Calculations with Stillinger-Weber in LAMMPS 22 Jul 2025 were used to find at which biaxial strain in the (001) plane the volume per atom of CdHgSeS (Pmm2) came to 26.439 Å³, within 0.050 Å³. Only the settings 0, +1.2, +2.4 and +3.6 % were open to calculation.

The search began at +3.6 %, where the calculation gave 27.319 Å³. +1.2 % was tried next and gave 26.723 Å³. It had been chosen because the value was too high and because stretching a crystal usually gives it more volume. A straight line through the last two runs reached the target at about +0.1 %. The nearest available setting, 0 %, gave 26.405 Å³. This lay within the tolerance, and no further settings were tried.